Which of 15 crystals of space group P4/nmm has a bulk modulus of 281 GPa, within 8 GPa? The bulk modulus is calculated with HSE06 in the unnamed code, one candidate at a time. Each candidate's volume per atom, known from earlier calculations, is shown in the table.

| candidate | volume per atom (Å³) |
|---|---|
| ZrNiGe2 | 16.068 |
| ZrPtGe2 | 17.211 |
| HfTaSi | 17.761 |
| ZrTiCu | 17.465 |
| TaPd | 16.352 |
| TaNbN | 12.959 |
| ScHfSn | 23.407 |
| V2Pd | 13.651 |
| LaSnO | 23.295 |
| TaNbAl6 | 15.700 |
| ZrTiAg | 19.150 |
| NiSiGe | 14.063 |
| TaCrN | 10.890 |
| ZrTaSi | 18.056 |
| ZrCoGe2 | 15.845 |

For crystals of space group P4/nmm, a larger volume per atom has mostly gone with a lower bulk modulus in earlier results. The choice is guided by that.

Starting with TaNbAl6 gives 139 GPa. That is too low, so a crystal with a smaller volume per atom is next: TaNbN, whose volume per atom is 12.959 Å³. It gives 280 GPa. The search ends here, after two runs: this crystal meets the target, 281 GPa.